We search 16 crystals that contain tin for a density of 4.2 g/cm³ within 0.3 g/cm³, calculating each candidate separately with MACE-MPA-0 in MACE.

The following table gives the known mean atomic mass for all candidates.

| candidate | structure | mean atomic mass (u) |
|---|---|---|
| Au3Sn | Fm-3m | 177.4 |
| Si9SnC2 | P3 | 33.0 |
| Hf3Si2Ge2SnO16 | Pmm2 | 46.3 |
| Mg14HfSn | Amm2 | 39.8 |
| Mg2SiSnN4 | C2 | 31.4 |
| HfGeSn2O8 | P2/m | 51.4 |
| TaSnS2 | P6_3/mmc | 90.9 |
| SnSiO4 | Pmn2_1 | 35.1 |
| SiGeSn2 | C2/m | 84.5 |
| TiSnO4 | Pmma | 38.4 |
| NbGeSnC | P3m1 | 74.1 |
| SnPbBi2O6 | R32 | 84.0 |
| BaTiSnPbO6 | F-43m | 60.7 |
| SiSnSe4 | I-4 | 77.1 |
| CuAu3Sn4 | C2/m | 141.2 |
| Mg3SnPb2Se6 | C2/m | 90.0 |

For crystals that contain tin, earlier results link a higher mean atomic mass to a higher density in most cases, and the choice of the next candidate follows this trend.

HfGeSn2O8 comes first and gives a density of 7.2 g/cm³.

To bring the value down, the next candidate is Mg2SiSnN4, with a lower mean atomic mass of 31.4 u. It gives 4.2 g/cm³.

This is the crystal the search looks for, so the search stops.